**Using share of As replaced by Sb to adjust the Young's modulus of In3As2P (Pmm2)**

The question is this. At which share of As replaced by Sb does the Young's modulus of In3As2P (Pmm2) reach 49.31 GPa, within 0.70 GPa? We answer it with calculations using SevenNet-l3i5 in SevenNet. Runs can only be made at 25, 50, 75 and 100 %.

The first run, at 25 %, gives 59.33 GPa.

The first setting tried was the outermost one available. The value it produced was too high. Only one direction is left open. The next run uses 75 % and returns 49.59 GPa.

We are now within the tolerance, and the search is complete.